We look for the thickness of a film with (001) faces that brings the work function of VC (rock salt) to 4.024 eV within 0.020 eV, calculating with PBEsol in VASP 6.6.1. The structures used here had been relaxed beforehand with a different method, PBE. Within this protocol, a run can be made at each of 4.2, 8.3, 12.5 and 16.6 Å, and at no setting outside this list.

The first run, at 8.3 Å, gives 4.289 eV.

The value lies above the target, and a single point does not tell the direction, so we try 12.5 Å next and obtain 4.349 eV.

After a step in the wrong direction, the search reverses, and the next run at 4.2 Å returns 4.033 eV.

That is within the tolerance, and no further run is needed.